A search was made for the biaxial strain in the (010) plane at which the strain normal to the plane of Nb3MoSe8 (Pmm2) equals -1.4 % to within 0.2 %, using rev-vdW-DF2 as implemented in VASP 6.6.1. Only the settings -3, -1.5, +1.5 and +3 % can be examined, as the runs are restricted to these values.

Starting at +1.5 %, the calculation gives -0.8 %. Because a crystal that is stretched in a plane usually gets thinner across it, a result that is too high points to the side of the range where +3 % lies, and the run at that setting gave -1.5 %. This is close enough to the target of -1.4 %, and the search ended after two runs.